## BP (zinc blende): finding the right share of B replaced by Ga for a target maximum zone-centre vibration frequency

Task: tune the share of B replaced by Ga until BP (zinc blende) has a maximum zone-centre vibration frequency of 678.46 cm⁻¹, within 10.00 cm⁻¹. All runs are PBEsol in VASP 6.6.1. The available settings are limited to 0, 25, 50, 75 and 100 %, and the answer must be sought among these.

Starting point 0 %, result 810.13 cm⁻¹. Since the first run already used an extreme setting and its value was too high, the search can only move one way. 50 % is next and gives 675.01 cm⁻¹. That matches 678.46 cm⁻¹ within the tolerance. Search finished. By interpolation between runs, 678.46 cm⁻¹ exactly would sit at about 48.7 %.